Zr2CN (R-3m): adjusting biaxial strain in the (0001) plane to obtain a required Fermi velocity

For Zr2CN (R-3m), the question is which biaxial strain in the (0001) plane yields a Fermi velocity of 7.97 ×10⁵ m/s, within 0.01 ×10⁵ m/s. The answer is sought through PBE calculations performed with FLEUR MaX-R8.1. Calculations are available only at the following settings: 0, +0.5, +1 and +1.5 %.

A first calculation is made at 0 %, with the result 8.06 ×10⁵ m/s. An extreme setting was used for the first run, and the resulting value exceeded the target. The remaining settings all lie on one side of it. Of these, +0.5 % came next and gave 8.03 ×10⁵ m/s. On a linear estimate from the last two runs, about +1.50 % is required. The run at +1.5 %, closest to this, gives 7.93 ×10⁵ m/s. From the last two runs, a linear estimate puts the target at approximately +1.10 %. The nearest setting that can be used is +1 %, which gives 7.99 ×10⁵ m/s. No available setting meets the tolerance. The target of 7.97 ×10⁵ m/s lies between the results for +1 % and +1.5 %, which are neighbouring settings, yet neither result is close enough. The nearest is +1 %, with 7.99 ×10⁵ m/s. Linear interpolation between the two results reaches the target at about +1.17 %.